Our target is a mean nearest-neighbour distance of 1.9233 Å for K2SiF6 (Fm-3m), within 0.0030 Å. We vary the pressure and calculate each setting with PET-OMAD-S in UPET 0.3.1. We restrict the search to 0, 3, 6, 9 and 12 GPa, since these are the only settings at which a run is possible.

Our first setting is 0 GPa. It gives 1.9682 Å. The last value is too high, and pressure usually brings the atoms closer together. So we step to 6 GPa, where the calculation returns 1.9226 Å.

This hits the target. The answer is 6 GPa, with 1.9226 Å. Exactly 1.9233 Å corresponds, by interpolation between the runs, to about 5.91 GPa.